Selecting among crystals that contain zirconium by formation energy

Task: find which of 10 crystals that contain zirconium has a formation energy of -3.561 eV/atom, within 0.060 eV/atom. Formation energy is calculated one candidate at a time with PBEsol in VASP 6.6.1.

The mean nearest-neighbour distance of each candidate is known from earlier calculations and is listed below.

```
candidate    structure  mean nearest-neighbour distance (Å)
Zr2Nb3N5        I4/mmm                                2.187
ZrHfO4            P2/c                                2.052
SrZrNi2Sb2         R3m                                2.600
ZrHfMo4          F-43m                                2.809
Zr2TaNbC2N2         Pc                                2.217
ZrMn2SnO6           R3                                2.057
ZrTaSi4           F222                                2.588
Zr2TiN3           P2/m                                2.191
Zr3HfS8          I-42m                                2.502
Zr4Nb3N7          C2/m                                2.200
```

Among crystals that contain zirconium, a larger mean nearest-neighbour distance has mostly gone with a higher formation energy in earlier results. The search uses this to choose candidates.

Zr3HfS8 is calculated first and gives -1.398 eV/atom. The result is above target. Next is ZrHfO4, with a smaller mean nearest-neighbour distance of 2.052 Å, giving -3.582 eV/atom. The target is met within the tolerance, and this crystal ends the search.